Which of 11 crystals that contain indium has a band gap of 0.4 eV, within 0.1 eV? The band gap is calculated with optB86b-vdW in VASP, one candidate at a time. Before these calculations, the crystal structures were relaxed with PBEsol.

Here is the mean atomic mass of every candidate, which is known beforehand.

```
candidate   structure  mean atomic mass (u)
ZnIn2O4        spinel                    51
Al2GaInN4         R3m                    37
In4Te3S3           P1                    94
Al2GaInN4        P3m1                    37
Lu3InN4        I4/mmm                    87
ScInO3           C2/m                    42
GaIn6P7           R3m                    70
AlGa2InSe6         R3                    76
AlGa2InAs4      P-4m2                    73
GaInSb2           R3m                   107
YAlInN3          P2_1                    45
```

The choice is guided by a trend seen earlier for crystals that contain indium: those with a higher mean atomic mass tend to have a smaller band gap.

The first candidate is ZnIn2O4, with a band gap of 1.4 eV. Above target. Next is AlGa2InSe6, chosen for its higher mean atomic mass (76 u), and it gives 0.0 eV. A linear estimate from the last two results points to a mean atomic mass of about 69 u. The closest remaining candidate is GaIn6P7 (70 u), which gives 0.5 eV. That matches 0.4 eV closely enough, so this crystal is the one.